Target: a c-axis lattice thermal conductivity at 300 K of 39.0 W/(m K), within 1.0 W/(m K), among 14 crystals that contain arsenic. Candidates are computed one by one using PET-MAD-S 1.6 in UPET. Each candidate's transverse speed of sound, from earlier calculations:

<table>
<tr><th>candidate</th><th>structure</th><th>transverse speed of sound (km/s)</th></tr>
<tr><td>Al2GaSb2As</td><td>I-4m2</td><td>2.7</td></tr>
<tr><td>Al7Sb6As</td><td>R3m</td><td>2.6</td></tr>
<tr><td>In5As3P2</td><td>R3m</td><td>2.2</td></tr>
<tr><td>In5SbAsP3</td><td>R3m</td><td>2.3</td></tr>
<tr><td>In6SbAs3P2</td><td>P3m1</td><td>2.2</td></tr>
<tr><td>Al2GaAs3</td><td>I-4m2</td><td>3.1</td></tr>
<tr><td>Al7Sb2As4P</td><td>R3m</td><td>3.1</td></tr>
<tr><td>CuGeAsSe</td><td>R3m</td><td>2.4</td></tr>
<tr><td>Ga5SbAsP3</td><td>R3m</td><td>3.0</td></tr>
<tr><td>Al5As3P2</td><td>R3m</td><td>3.6</td></tr>
<tr><td>ScAlAs2</td><td>P3m1</td><td>1.8</td></tr>
<tr><td>Al5SbAsP3</td><td>R3m</td><td>3.6</td></tr>
<tr><td>B5SbAsP3</td><td>R3m</td><td>5.5</td></tr>
<tr><td>Al3GaInAs5</td><td>R3m</td><td>2.9</td></tr>
</table>

Earlier results show that, for crystals that contain arsenic, the c-axis lattice thermal conductivity at 300 K is mostly higher when the transverse speed of sound is higher. This guides which candidate comes next. The search begins with Al2GaSb2As, at 21.1 W/(m K). Below the target, hence Al5As3P2 next, whose transverse speed of sound of 3.6 km/s is higher. Result: 38.4 W/(m K). That is within tolerance. This crystal is the one looked for, and the search ends.